Sought: a crystal among 9 crystals of space group Pm-3m whose effective electron mass is 0.36 mₑ, within 0.01 mₑ. The effective electron mass is obtained with PBE in Quantum ESPRESSO, for one candidate at a time. Earlier calculations provide the band gap of every candidate. The values are shown below.

```
candidate  band gap (eV)
Li4Br3Cl           5.187
BaSr3F8            6.495
Ba3SrO4            2.194
YAl3N4             1.429
Ba3MgS4            0.657
NaLi3I4            3.969
CsK3F4             5.045
Li4BrCl3           5.845
Rb8SeS3            1.899
```

In the earlier results for crystals of space group Pm-3m, the effective electron mass was mostly larger for crystals whose band gap is larger. This trend guided the order in which candidates were examined.

YAl3N4 is calculated first. An effective electron mass of 0.32 mₑ is obtained. With the result too low, Ba3SrO4 is taken next, as its band gap of 2.194 eV is larger. It gives 0.51 mₑ. A straight line through the last two results puts the target at a band gap of about 1.590 eV. Of the remaining candidates, Rb8SeS3 comes closest (1.899 eV), and it gives 0.34 mₑ. The search was stopped after three runs. A band gap between 1.899 eV and 2.194 eV is expected for the wanted crystal, as inferred from the results collected and from the rule followed in the search. None of the candidates left untried lies in that interval. Of the crystals computed, Rb8SeS3 came closest, with 0.34 mₑ.